Using CP2K with PBE+D3(BJ), we calculate the shear modulus of 10 crystals of four elements, one at a time, until one reaches 44 GPa within 1 GPa. The table below lists the mean nearest-neighbour distance for every candidate, taken from earlier calculations.

```json
[
  {"candidate": "CdSnSbP (R3m)", "mean nearest-neighbour distance (Å)": 2.605},
  {"candidate": "Cs2LiAgCl4 (P4mm)", "mean nearest-neighbour distance (Å)": 2.737},
  {"candidate": "CdSnBiP (R3m)", "mean nearest-neighbour distance (Å)": 2.634},
  {"candidate": "Al2GaInP4 (R3m)", "mean nearest-neighbour distance (Å)": 2.377},
  {"candidate": "RbGeIBr2 (P4/mmm)", "mean nearest-neighbour distance (Å)": 3.006},
  {"candidate": "CdSnAsP (R3m)", "mean nearest-neighbour distance (Å)": 2.549},
  {"candidate": "GaInSbAs (R3m)", "mean nearest-neighbour distance (Å)": 2.622},
  {"candidate": "LiIn2CuTe4 (I-4)", "mean nearest-neighbour distance (Å)": 2.656},
  {"candidate": "CdHgTeS (P-4m2)", "mean nearest-neighbour distance (Å)": 2.647},
  {"candidate": "CsRbMg2Cl6 (P-6m2)", "mean nearest-neighbour distance (Å)": 2.734}
]
```

Among crystals of four elements, a larger mean nearest-neighbour distance has mostly gone with a lower shear modulus in earlier results. We use this to pick candidates.

We start with CdSnSbP, which gives 18 GPa. The value is too low, and Al2GaInP4, having a smaller mean nearest-neighbour distance of 2.377 Å, is therefore examined. It gives 44 GPa. This crystal is the one we were looking for, and the search ends here after two runs.